The task: find the biaxial strain in the (0001) plane at which TiTaAlC (P-3m1) has an in-plane stress of 8.473 GPa, to within 1.000 GPa. We compute with PET-OMat-S in UPET 0.3.1. Only -3, -1.5, +1.5 and +3 % are available as settings for the runs.

We start at +1.5 % and obtain 4.660 GPa. The current result is too low. We use the fact that more stretching needs more tensile stress and choose +3 % as the next setting. This run gives 8.766 GPa. The result meets the target 8.473 GPa within the tolerance, and we stop here after two runs.